Search over strain along [010] under uniaxial stress for a target density in Nb3AlAgMo3 (Pmm2)

Sought here is the strain along [010] under uniaxial stress that gives Nb3AlAgMo3 (Pmm2) a density of 9.033 g/cm³ within 0.008 g/cm³. The values come from PBEsol in GPAW. Runs are possible only at -1.2, 0, +1.2 and +2.4 %.

With −1.2 % as the starting point, the value is 9.083 g/cm³. The value so far is too high. Since stretching a crystal usually lowers its density, the next run moves to 0 %, which gives 9.029 g/cm³. This falls within the tolerance, so the search for 9.033 g/cm³ ends with two runs.